Mean nearest-neighbour distance of Na5LiSe6 (P-62m) and the strain along [001] under uniaxial stress required for a given value

The mean nearest-neighbour distance of Na5LiSe6 (P-62m) is to be brought to 2.6988 Å, within 0.0005 Å, by adjusting the strain along [001] under uniaxial stress. Each run is a PBEsol calculation in GPAW. Only the settings -1.6, -0.8, 0, +0.8 and +1.6 % may be used for the runs.

Starting at -1.6 %, one obtains 2.6949 Å. Given that stretching a crystal usually moves its atoms apart, a value that is too low points towards 0 %. The run at that setting gives 2.7037 Å. A straight line through the last two runs reaches the target at about -0.89 %. The nearest available setting, -0.8 %, gives 2.6990 Å. The result meets the target within the tolerance, and the search stops here, after three runs.